# Which pressure yields the wanted density in TaN (rock salt)

At what pressure does the density of TaN (rock salt) reach 15.010 g/cm³, within 0.020 g/cm³? Calculations with optB88-vdW in Quantum ESPRESSO answer this. Runs are possible only at 0, 2.5, 5 and 7.5 GPa.

Start at 7.5 GPa. This gives 15.342 g/cm³. The result is too high, and pressure raises the density. So 5 GPa is the next setting. It yields 15.236 g/cm³. A linear estimate from the last two points gives about -0.3 GPa. We run the closest available setting, 0 GPa, and get 15.016 g/cm³. The target is 15.010 g/cm³, and this result lies within the tolerance. We stop here.